For Ga2SeS (P-6m2), we seek the biaxial strain in the (0001) plane at which the volume per atom comes to 22.25 Å³ within 0.06 Å³, using r2SCAN+rVV10 calculations in VASP. Calculations are available only at -3.6, -2.4, -1.2 and 0 %, so the answer must be chosen from these settings.

The first run, at 0 %, gives 23.01 Å³.

The value so far is too high. Since stretching a crystal usually gives it more volume, the next run uses -2.4 %, which gives 22.24 Å³. This agrees with the target of 22.25 Å³ within the tolerance, so the search ends after two runs.